### On the strain along [0001] under uniaxial stress required for a given band gap in Mg4SiGeO8 (P3m1)

Using Quantum ESPRESSO and WC, a series of runs was performed on Mg4SiGeO8 (P3m1) to locate the strain along [0001] under uniaxial stress at which its band gap equals 3.99 eV within 0.01 eV. The geometries were taken from an earlier relaxation performed with r2SCAN. Runs can be carried out at -1.6, -0.8, 0, +0.8 and +1.6 % and at no other settings.

A first calculation at −1.6 % gives a value of 4.09 eV. With the first run at the outermost setting and its value too high, only settings on the opposite side are left to consider. The next run, at −0.8 %, gives 4.04 eV. According to a straight line through the last two values, the target should be met at roughly 0.00 %. The run at 0 %, the nearest setting available, gives 3.99 eV. The tolerance is satisfied with this run, which concludes the search after three runs.